We search 11 crystals that contain tungsten for a density of states near the Fermi level of 0.64 states/eV per atom, allowing 0.03 states/eV per atom either way. One candidate at a time, the density of states near the Fermi level is calculated with PBEsol in VASP. For each candidate, the mean nearest-neighbour distance is already known from earlier calculations. The values are collected in the following table.

| candidate | structure | mean nearest-neighbour distance (Å) |
|---|---|---|
| WP | NiAs type | 2.4493 |
| TiW | CsCl type | 2.7195 |
| Zr2HfWSi4 | Pm | 2.5416 |
| HfW2CN2 | P-3m1 | 2.1868 |
| AgPtW2 | Pmm2 | 2.7267 |
| HfWN2 | P4/mmm | 2.1973 |
| Co3Ni3W2 | Amm2 | 2.4787 |
| Ta2W3N5 | Cm | 2.1821 |
| TiAl3Co3W | P-4m2 | 2.5647 |
| W5Mo3 | R32 | 2.5851 |
| W3MoC4 | Imm2 | 2.1874 |

We can use what earlier results tell us about crystals that contain tungsten. In these, the ones with a larger mean nearest-neighbour distance mostly also have a higher density of states near the Fermi level, and this steers the search.

Our first calculation is for W3MoC4, with a result of 0.16 states/eV per atom. Too low. The next candidate should have a larger mean nearest-neighbour distance, so we pick Co3Ni3W2, with 2.4787 Å, and get 0.79 states/eV per atom. Drawing a straight line through the last two results, we expect the target near a mean nearest-neighbour distance of 2.4093 Å. The closest remaining candidate is WP, at 2.4493 Å, which gives 0.37 states/eV per atom. Here the search stops. If we follow the rule that guided it and take the results so far into account, the wanted crystal should have a mean nearest-neighbour distance no lower than 2.4493 Å and no higher than 2.4787 Å. No untried candidate lies in that interval. Our closest result was for Co3Ni3W2, which gave 0.79 states/eV per atom.